Let us find, among 8 crystals with the rutile structure, one whose effective electron mass is 0.44 mₑ within 0.01 mₑ. We calculate the candidates one by one with r2SCAN+D3(BJ) in GPAW 26.7.0. Here is the minimum direct gap of each candidate, taken from earlier calculations.

```
candidate  minimum direct gap (eV)
SeI2                         1.166
TeI2                         1.031
Na2S                         2.412
Cs2S                         1.472
TeBr2                        1.007
TeCl2                        1.115
Li2S                         3.172
GeO2                         2.425
```

This trend holds for crystals with the rutile structure in earlier results: a larger minimum direct gap mostly comes with a smaller effective electron mass. It helps us decide which candidate to try.

We start with TeI2, which gives 0.56 mₑ.

Too high a result points to a larger minimum direct gap, and Cs2S, at 1.472 eV, is calculated next, yielding 0.44 mₑ.

This crystal meets the target, and we have found it after two runs.